**Finding the pressure that gives AlCo (CsCl type) a chosen Drude plasma energy**

Calculations with WC in FLEUR seek the pressure at which the Drude plasma energy of AlCo (CsCl type) equals 4.15 eV, within 0.01 eV. All structures were first relaxed with PBEsol. The values were then calculated on these structures. Calculations are available only at 0, 5, 10 and 15 GPa.

The first run is made at 0 GPa. The result is 4.02 eV. A result that is too low at an extreme setting leaves settings on one side only. The search therefore continued with 5 GPa. This run gave 4.08 eV. A linear estimate from the last two runs puts the target near 10.8 GPa. The closest setting is 10 GPa, which gives 4.15 eV. This is close enough to the target. The search took three runs in all.

The following table summarizes the runs. Their order is the order in which they were made.

| pressure (GPa) | Drude plasma energy (eV) |
|---|---|
| 0 | 4.02 |
| 5 | 4.08 |
| 10 | 4.15 |